Goal: a minimum direct gap of 2.080 eV (tolerance 0.008 eV) for Sr3CaSe4 (Cmmm), by adjusting the biaxial strain in the (001) plane. Method: PBE in VASP. Only the settings -2.4, -1.6, -0.8 and 0 % are open to me for calculations.

At 0 %, the first result was 2.186 eV.

I started at the end of the available range and got a value that was too high. That leaves only the settings on one side, and I continued with −1.6 %, which gave 2.077 eV. The result lies within the tolerance of the target, so no further runs are needed.